This search looks for the pressure that brings the volume per atom of TiSnPb2O6 (P4/mmm) to 12.38 Å³, with a tolerance of 0.04 Å³, using PBEsol calculations run in VASP. We were able to run the calculations at 0, 3, 6, 9 and 12 GPa, and at no other settings.

We begin at 0 GPa, which yields 12.79 Å³.
Because pressure lowers the volume per atom, a result that is too high tells us which side of the range to try next. We therefore choose 3 GPa and obtain 12.59 Å³.
A straight line through the last two runs reaches the target at about 6.1 GPa. The nearest available setting is 6 GPa, which gives 12.40 Å³.
The result is close enough to the target of 12.38 Å³, and the search stops after three runs.